Using VASP with PBEsol, we search for the biaxial strain in the (0001) plane at which the volume per atom of EuAl2Si2 (P-3m1) equals 20.5 Å³, allowing 0.1 Å³. Runs can be performed at 0, +1.2, +2.4 and +3.6 %, but not at any intermediate setting.

Our first run is at +2.4 % and gives 21.2 Å³.

So far the value is too high. We know that stretching a crystal usually gives it more volume, so the search continues with 0 % and obtains 20.6 Å³. The result falls within the tolerance, and no further runs are needed.